The task: find one of 15 crystals of space group R-3m whose volume per atom is 19.03 Å³, within 1.00 Å³. We calculate candidates one by one with r2SCAN in VASP 6.6.1.

Each candidate comes with a known mean atomic mass, listed below.

| candidate | mean atomic mass (u) |
|---|---|
| Ga2PN | 46 |
| MoS2 | 53 |
| Cu | 64 |
| Na2IF | 48 |
| TlBr2 | 121 |
| Cs | 133 |
| GePbSe2 | 109 |
| K2ICl | 60 |
| AlSi3C | 25 |
| Rb2ClF | 56 |
| Rb2ICl | 83 |
| CaHF2 | 20 |
| Y2AsN | 67 |
| Te | 128 |
| FeAu | 126 |

We draw on earlier results for crystals of space group R-3m. In these, a higher mean atomic mass mostly means a larger volume per atom. That steers the choice. First we calculate K2ICl. We get 37.37 Å³. This is too high. So we pick a crystal with a lower mean atomic mass: AlSi3C, with 25 u. It gives 17.22 Å³. Too low. Ga2PN has a higher mean atomic mass, 46 u. Its result is 12.94 Å³. The result for Ga2PN moves away from the target. This goes against the rule of thumb. So the mean atomic mass is not all that counts. The search goes on. We need a higher value, so we move to a higher mean atomic mass. MoS2 has 53 u and gives 18.67 Å³. So this crystal is the one we want. The search ends.